### Search over biaxial strain in the (100) plane for a target minimum direct gap in PbTiO3 (P4mm)

The objective was a minimum direct gap of 4.41 eV (tolerance 0.01 eV) for PbTiO3 (P4mm), adjusted through the biaxial strain in the (100) plane. Runs were done in VASP with PBE0. Structural relaxation had been done separately, with PBEsol. The calculations could be set up at -1.5, -0.75, 0, +0.75 and +1.5 % and at no other settings.

The search started at 0 %, which gave 4.27 eV. This was too low. With only one run, the direction was not yet known, so a second run was made at +0.75 %. It gave 4.35 eV. A linear estimate from the last two results put the target at about +1.31 %. The run was made at +1.5 %, the closest setting, and gave 4.41 eV. This was within the tolerance, and the search ended after three runs.